The question is at which biaxial strain in the (110) plane the minimum direct gap of SrCu2O2 (I4_1/amd) equals 3.244 eV, to within 0.007 eV. It is answered by HSE06 calculations carried out in VASP 6.6.1. Runs are available only at the following settings: 0, +0.5, +1 and +1.5 %.

The initial calculation at 0 % yields 3.265 eV. The first run used a setting at one end of the available range and gave a value above the target. Only settings on one side remain. The next run uses +1 % and gives 3.188 eV.

A straight line through the last two runs reaches the target at about +0.27 %. The nearest available setting is +0.5 %, which gives 3.231 eV. Since the target of 3.244 eV lies between the results for the adjacent settings 0 % and +0.5 %, and neither is within the tolerance, the search stops here. Best result: +0.5 %, with 3.231 eV. The straight line joining both results crosses the target at roughly +0.31 %.